### Target ionisation energy across films that contain lead

One at a time, 9 films that contain lead are calculated with PBE in Quantum ESPRESSO 7.5 until one reaches an ionisation energy of 4.937 eV, within 0.070 eV. The band gap of every candidate is known from earlier calculations:

\begin{tabular}{lrrr}
\hline
candidate & crystal structure & film & band gap (eV) \\
\hline
SnPbO2(110) & Imma & 3.9 Å & 1.5 \\
PbTe(110) & rock salt & 13.9 Å & 0.9 \\
Ca2PbF6(10-10) & P-3m1 & 10.4 Å & 4.7 \\
SiPbC2(11-20) & P6\_3mc & 6.8 Å & 0.5 \\
Pb3TeSe2(010) & C2/m & 20.2 Å & 0.4 \\
Sn2Pb3SeS4(11-20) & R3m & 8.5 Å & 1.1 \\
PbSe(110) & rock salt & 17.6 Å & 0.8 \\
Ba2PbO4(001) & I4/mmm & 20.1 Å & 1.2 \\
LiPbIO(010) & C2/m & 10.1 Å & 2.6 \\
\hline
\end{tabular}

Earlier results for films that contain lead show that a larger band gap mostly goes with a higher ionisation energy. This guides the choice.

The first candidate is PbSe(110), with an ionisation energy of 4.659 eV. The value falls short of the target, which points to a larger band gap. Sn2Pb3SeS4(11-20), with 1.1 eV, gives 4.476 eV. The result for Sn2Pb3SeS4(11-20) moved away from the target, against the rule of thumb, so the band gap is not all that counts. The search goes on. A larger band gap should raise the result, so SnPbO2(110) (1.5 eV) follows and gives 4.912 eV. The search ends here. This crystal meets the target of 4.937 eV.